WTe2 (single layer): finding the biaxial strain in its plane that gives the wanted band gap

I wanted the biaxial strain in its plane at which WTe2 (single layer) has a band gap of 1.071 eV, to within 0.010 eV. To find it, I ran PBE in SIESTA. Runs are possible at -1, -0.5, 0, +0.5 and +1 % and at no other settings.

I began with +1 % and got 0.931 eV. The next run uses +0.5 % and gives 0.976 eV. I chose it because the first run, made at the extreme setting, gave a result that was too low, so only settings on one side were left. A straight line through the last two runs reaches the target at about -0.56 %. The nearest setting available is -0.5 %, which gives 1.073 eV. That is close enough to 1.071 eV, so I ended the search here.